## Finding the biaxial strain in the (10-10) plane that gives Ru (hcp) a chosen in-plane stress

The question here is at which biaxial strain in the (10-10) plane the in-plane stress of Ru (hcp) reaches -12.1 GPa, to within 1.0 GPa. We answer it with r2SCAN calculations in VASP. Runs were not possible at arbitrary settings. We could use -1.5, -0.75, +0.75 and +1.5 % and no others.

We begin at +0.75 % and obtain 5.2 GPa. The result so far is too high. Since more stretching needs more tensile stress, the next setting should lie on the side that corrects this, so we ran -0.75 %, which gave -5.6 GPa. Drawing a straight line through the last two results, we expect the target near -1.65 %. We take the closest setting we can, -1.5 %, and get -11.6 GPa. That is close enough to the target of -12.1 GPa, and no further runs were needed. In total the search took three runs.

All runs mentioned so far appear below, listed in the order they were made.

| strain (%) | in-plane stress (GPa) |
|---|---|
| 0.75 | 5.2 |
| -0.75 | -5.6 |
| -1.5 | -11.6 |